Finding the share of Y replaced by Ti at which YN (rock salt) reaches a target bulk modulus

The bulk modulus of YN (rock salt) should come to 212.91 GPa, within 6.00 GPa. Calculations in VASP with PBEsol show at which share of Y replaced by Ti this happens. Runs are possible only at 0, 25, 50, 75 and 100 %.

A run at 75 % opens the search with 248.86 GPa. This exceeds the target, but one result cannot say which way to move. A second run at 50 % gives 213.73 GPa. That is within the tolerance. The search ends after two runs.